# Tuning the lattice parameter a of InNi2Ag (P-6m2) by share of Ag replaced by Cu

For InNi2Ag (P-6m2), we look for the share of Ag replaced by Cu that gives a lattice parameter a of 5.004 Å within 0.002 Å. The lattice parameter a is calculated with PBEsol, using VASP. Only the following settings can be used in a run: 0, 33.3, 66.7 and 100 %.

At 33.3 %, the first run gives 4.998 Å. The value is below the target. With only one run we cannot tell which way to move, so we try 66.7 %. The result is 4.904 Å. Since the result moved the wrong way, we change direction and run at 0 %. The result is 5.004 Å. The value is close enough to the target of 5.004 Å, so no further run is needed.